**The maximum zone-centre phonon frequency without LO shift of SnP (rock salt) as a function of strain along [001] under uniaxial stress**

Target: a maximum zone-centre phonon frequency without LO shift of 123.71 cm⁻¹ for SnP (rock salt), within 3.00 cm⁻¹. Setting: strain along [001] under uniaxial stress. Method: PET-MAD-S 1.6 in UPET. Calculations are available only at 0, +1.5, +3 and +4.5 %.

At 0 %, the result is 68.94 cm⁻¹. The search began at an end of the available settings. That result falls short of the target. The next candidate is +1.5 %, on the only side left. It yields 94.06 cm⁻¹. A linear estimate from the last two runs gives about +3.3 %. We run at +3 %, the closest setting, and obtain 111.23 cm⁻¹. A straight line through the last two points meets the target near +4.1 %. We take +4.5 %, the nearest setting, which gives 124.29 cm⁻¹. The target is reached within the tolerance. In total, four runs were made.